This page records a search for the biaxial strain in the (0001) plane at which the volume per atom of Y3Sc2Al2N7 (R3m) comes to 11.737 Å³, with a tolerance of 0.010 Å³. All runs use PBE in VASP. The runs are restricted to -1.5, -1, -0.5 and 0 %. No other settings can be used.

At 0 %, the first value obtained is 12.015 Å³. The value so far is too high. Since stretching a crystal usually gives it more volume, the next run moves to −0.5 %, which gives 11.923 Å³. From a straight line through the last two runs, the target should lie near −1.51 %. A run at −1.5 %, the nearest setting on offer, gives 11.735 Å³. The result lies within the tolerance, which ends the search after three runs.